We have 10 crystals of space group Pmm2 and want the one whose formation energy is -0.15 eV/atom, give or take 0.03 eV/atom. Each candidate is calculated separately with PBEsol in GPAW.

The table below gives the known mean atomic mass of each candidate.

```
candidate   mean atomic mass (u)
FeCoPt2                      126
Sc2HfNbAg4                    99
SrCaTi2O6                     32
Y2ZrNb                        90
VCuSeS                        56
GePb6C5                      115
Ag3Pd3Sn2                    110
ZrV2SnH2                      52
Nb2Se5                        83
In5Ni6Cu                      82
```

Earlier results for crystals of space group Pmm2 show that those with a higher mean atomic mass mostly have a higher formation energy. That is a useful guide when choosing the next candidate.

First up is GePb6C5, with a formation energy of 1.30 eV/atom.

That is too high, so the next candidate should have a lower mean atomic mass: In5Ni6Cu, with 82 u. It gives -0.15 eV/atom.

So this crystal is the one, found after two runs.